Search among films with (10-10) faces for a given ionisation energy

This entry seeks a crystal with an ionisation energy of 5.8 eV, within 0.1 eV, among 10 films with (10-10) faces. Each candidate is calculated in turn with LDA, using GPAW. Values of the band gap from earlier calculations are given for each candidate in the table below.

| candidate | crystal structure | film | band gap (eV) |
|---|---|---|---|
| AlP(10-10) | wurtzite | 16.7 Å | 1.687 |
| GeSn(10-10) | wurtzite | 7.4 Å, H-capped | 0.758 |
| Al4As3N(10-10) | – | 14 Å, N at the surface | 0.959 |
| AlAs(10-10) | – | 14 Å, As at the surface | 1.395 |
| K2BrCl(10-10) | R-3m | 7.6 Å | 2.571 |
| B6AsP2N3(10-10) | P31m | 13.0 Å | 0.160 |
| InP(10-10) | wurtzite | 10.7 Å | 0.991 |
| GaAs(10-10) | wurtzite | 13.7 Å | 0.831 |
| Cd3Te2S(10-10) | – | 12 Å, S at the surface | 0.912 |
| Mg2ZnO3(10-10) | P-3m1 | 5.1 Å | 1.936 |

For films with (10-10) faces, earlier calculations indicate that the ionisation energy is mostly higher where the band gap is larger. The selection of candidates follows this trend.

For Mg2ZnO3(10-10), the first candidate, the ionisation energy comes out at 6.1 eV. The result exceeds the target. The next candidate is therefore AlAs(10-10), whose band gap is smaller at 1.395 eV, and it yields 5.5 eV. The straight line through the two most recent results meets the target at a band gap of about 1.665 eV. Nearest of the rest is AlP(10-10), at 1.687 eV, with a result of 5.8 eV. The crystal sought is AlP(10-10): its value of 5.8 eV meets the target of 5.8 eV, reached after three runs.